### Choosing among crystals that contain indium to match a set band gap

Which of 9 crystals that contain indium has a band gap of 1.812 eV, to within 0.100 eV? Calculations with LDA in Quantum ESPRESSO, one candidate at a time, answer this. Before these calculations, all structures had been relaxed using PBE. For every candidate, the mean atomic mass is known in advance and is listed below.

```
candidate,mean atomic mass (u)
ScInN2 (R-3m),47
ScInGe2O7 (C2),38
InBP2 (R3m),47
In4PN3 (P-43m),67
ScAl2InO6 (P2_1/c),31
Y2ScInN4 (C2/m),49
LaInO3 (Pnma),60
In2Cu3Ag3 (Pm),93
V3In3As8 (Pm),78
```

For crystals that contain indium, previous results suggest that the band gap is usually smaller when the mean atomic mass is higher. This steers the search.

A first calculation, for Y2ScInN4, yields a band gap of 0.886 eV. Too low, then, so we look for a lower mean atomic mass and pick ScInGe2O7 (38 u). The result is 2.617 eV. Too high, then, so we look for a higher mean atomic mass and pick ScInN2 (47 u). The result is 1.757 eV. This crystal is the one sought, which ends the search after three runs.